Question: at which strain along [0001] under uniaxial stress does the maximum zone-centre phonon frequency without LO shift of HfB2 (P6/mmm) reach 817.6 cm⁻¹, within 4.0 cm⁻¹? Calculations with PBEsol in GPAW 26.7.0 answer it. We can run at -3, -1.5, 0, +1.5 and +3 % only.

Starting at 0 % gives 824.5 cm⁻¹. Too high. One run gives no direction, so the second is at −3 %, giving 793.7 cm⁻¹. The target lies between the results at −3 % and 0 %, so the next run is at −1.5 %, between them: 807.0 cm⁻¹. The results for −1.5 % and 0 % lie on either side of the target 817.6 cm⁻¹, but neither is within tolerance. The closest is 0 % at 824.5 cm⁻¹. A straight line between the two results reaches the target at about −0.6 %.